**Looking through crystals of two elements for a given minimum direct gap**

Among 13 crystals of two elements, I searched for one with a minimum direct gap of 4.09 eV, to within 0.20 eV, calculating candidates one by one with DD-r2SCANH in VASP 6.6.1. The crystal structures were relaxed beforehand with r2SCAN, not with the method used here.

Below are the candidates with their known mean atomic mass.

| candidate | mean atomic mass (u) |
|---|---|
| Ta2O5 (Pmmn) | 63.13 |
| GeO2 (Pbca) | 34.88 |
| CdS (wurtzite) | 72.23 |
| BAs (zinc blende) | 42.87 |
| Y2O3 (P-3m1) | 45.16 |
| SnO2 (Pbca) | 50.24 |
| In2Se3 (I4_1md) | 93.31 |
| AlN (wurtzite) | 20.49 |
| HfO2 (Pbca) | 70.16 |
| Si3N4 (P6_3/m) | 20.04 |
| Se2C (C222_1) | 56.65 |
| ZnSe (wurtzite) | 72.18 |
| Ga2O3 (C2/m) | 37.49 |

In earlier results for crystals of two elements, the mean atomic mass and the minimum direct gap mostly move in opposite directions, with a higher mean atomic mass usually meaning a smaller minimum direct gap. This guides my choice. Starting with In2Se3, I obtain a minimum direct gap of 2.87 eV. To bring the value up I go to a lower mean atomic mass: CdS at 72.23 u gives 2.56 eV. The rule of thumb fails for CdS: the result moved away from the target. Clearly the mean atomic mass is not all that matters. I keep searching. To bring the value up I go to a lower mean atomic mass: SnO2 at 50.24 u gives 3.97 eV. I stopped here, since this crystal fits the target of 4.09 eV.